# Searching crystals of two elements for a given maximum zone-centre phonon frequency without LO shift

Which of 12 crystals of two elements has a maximum zone-centre phonon frequency without LO shift of 108.3 cm⁻¹, within 10.0 cm⁻¹? The maximum zone-centre phonon frequency without LO shift is calculated with MACE-MPA-0 in MACE, one candidate at a time. We already know the mean atomic mass of each candidate. The values are these:

| candidate | mean atomic mass (u) |
|---|---|
| Pd3Ir (P2_1/m) | 128 |
| Nb2S5 (C2) | 49 |
| Sr3Sb4 (Fdd2) | 107 |
| Al3In (Cu3Au type) | 49 |
| Co3Pt2 (C2/m) | 113 |
| TiV (WC type) | 49 |
| VO2 (fluorite) | 28 |
| In3Te4 (Fd-3m) | 122 |
| Ni2Si5 (P4/mmm) | 37 |
| Si7Ge5 (Cm) | 47 |
| SrIn (CsCl type) | 101 |
| Cr3W4 (C2/m) | 127 |

For crystals of two elements, earlier results show that mean atomic mass and maximum zone-centre phonon frequency without LO shift mostly move in opposite directions: a higher mean atomic mass usually means a lower maximum zone-centre phonon frequency without LO shift. The choice follows from this.

The search starts with Al3In, which gives 219.0 cm⁻¹.

To bring the value down, we pick a crystal whose mean atomic mass is higher: SrIn, at 101 u. The result is 104.9 cm⁻¹.

Its value matches the target of 108.3 cm⁻¹ within the tolerance, and the search stops after two runs.